This entry searches for the biaxial strain in the (0001) plane at which AlAgTe2 (P-3m1) has a mean nearest-neighbour distance of 2.921 Å, within 0.003 Å. All runs use PBE in VASP. Runs are available only at -1.5, 0, +1.5 and +3 %.

First run: 0 %, giving 2.896 Å. The value is too low, and stretching a crystal usually moves its atoms apart. So +3 % comes next. It gives 2.928 Å. Since the target falls between the runs at 0 % and +3 %, +1.5 % is tried next. It gives 2.912 Å. No setting meets the target. The target of 2.921 Å lies between the results for +1.5 % and +3 %, but neither is within the tolerance. The closest is +3 %, with 2.928 Å. A straight line between the two results reaches 2.921 Å at about +2.3 %.